The question here is at which biaxial strain in the (100) plane the volume per atom of Si2GeSnO8 (Imm2) reaches 9.547 Å³, within 0.030 Å³. I answered it with PBEsol calculations in GPAW 26.7.0. The calculations can only be done at -1.2, 0, +1.2 and +2.4 %.

The search begins at 0 %. Here the result is 9.375 Å³.

So far the result is too low. Since stretching a crystal usually gives it more volume, the next setting should be +2.4 %. The run with +2.4 % gives 9.738 Å³.

A linear estimate from the last two runs puts the target near +1.1 %. The closest setting I can use is +1.2 %. The result there is 9.555 Å³.

At +1.2 %, the value is 9.555 Å³. This counts as a match for 9.547 Å³. In total, three runs were made.